### A crystal with a target ionisation energy among films that contain arsenic

I wanted to find, among 14 films that contain arsenic, one with an ionisation energy of 5.619 eV give or take 0.040 eV. Each candidate was calculated in turn with r2SCAN in VASP 6.6.1. Before these calculations, the geometries had already been relaxed with PBEsol. For each candidate, the band gap is known from earlier calculations and is shown below.

```
candidate           crystal structure                     film  band gap (eV)
In5Sb2As3(110)                      –  11 Å, Sb at the surface           0.71
Ga2AsN(11-20)                    P3m1                    7.1 Å           0.85
Cd2BiAs(010)                        –   8 Å, Bi at the surface           0.51
Ga3SbAs2(010)                    Imm2                   18.6 Å           0.80
Al2BiAs(11-20)                    R3m                    8.5 Å           0.88
Rh4SbAs3Te4(001)                    –  12 Å, Sb at the surface           0.31
CdGeAs2(110)                    I-42d                    8.4 Å           0.73
MgGeAs2(110)                    I-42d                    4.2 Å           1.33
In2SbAs(010)                       Cm                    6.7 Å           0.45
AlGa4As5(100)                     I-4                    9.0 Å           1.01
Al4GaAs5(100)                     I-4                   13.5 Å           0.73
Rh4As3PTe4(001)                     –   12 Å, P at the surface           0.19
Al2GaIn3As3P3(010)                 Cm                   18.4 Å           1.37
AlGaSbAs(11-20)                  P3m1                    4.2 Å           1.85
```

In earlier results for films that contain arsenic, the ones with a larger band gap mostly had a higher ionisation energy, which is what I used here.

I started with Al2GaIn3As3P3(010), which gives 5.441 eV.

The value is too low, so AlGaSbAs(11-20) is tried next for its larger band gap of 1.85 eV. It gives 5.636 eV.

This crystal is the one I was searching for.